# Selection by mean nearest-neighbour distance from crystals that contain praseodymium

This entry searches 12 crystals that contain praseodymium for a mean nearest-neighbour distance of 2.93 Å within 0.03 Å, calculating one candidate at a time by PBEsol in VASP.

Known beforehand is the mean atomic mass of each candidate. It is listed here.

| candidate | structure | mean atomic mass (u) |
|---|---|---|
| PrBrO | P4/nmm | 78.9 |
| LaPrCl6 | P-6 | 61.6 |
| Pr2SeO2 | P-3m1 | 78.6 |
| PrIn5Rh | P4/mmm | 116.8 |
| Li2PrAl2 | P4/nmm | 41.8 |
| CePrH4 | R-3m | 47.5 |
| Pr3BePS4 | P-43m | 65.7 |
| PrPdSb2 | P4/nmm | 122.7 |
| Pr2MgSnO6 | P4/mmm | 52.1 |
| PrZn3Si2 | P6/mmm | 65.5 |
| PrO2 | I4_1/amd | 57.6 |
| PrAl2Ag2 | P4/nmm | 82.1 |

Earlier results for crystals that contain praseodymium show that those with a higher mean atomic mass mostly have a larger mean nearest-neighbour distance, and I use this to guide the choice. The first candidate is CePrH4, and its mean nearest-neighbour distance comes out as 2.33 Å. Since the result lies below the target, I choose a candidate with a higher mean atomic mass. It is PrIn5Rh (116.8 u), and the result is 2.88 Å. The value falls short of the target. Next comes PrPdSb2, with a higher mean atomic mass of 122.7 u, and it gives 2.92 Å. This crystal fits 2.93 Å, and it ends the search after three runs.